Finding the strain along [001] under uniaxial stress that gives HfSiGe4N8 (C2/m) a target volume per atom

This search looks for the strain along [001] under uniaxial stress at which HfSiGe4N8 (C2/m) reaches a volume per atom of 10.31 Å³, within 0.01 Å³. I ran the calculations with PBEsol in GPAW. In this setup, runs are possible only at -2.25, -1.5, -0.75 and 0 %.

I started at -2.25 % and obtained 10.22 Å³.

The last value was too low. Because stretching a crystal usually gives it more volume, I chose -0.75 % for the next run, and it gave 10.31 Å³.

The result lies within the tolerance of the target, so no further runs are needed.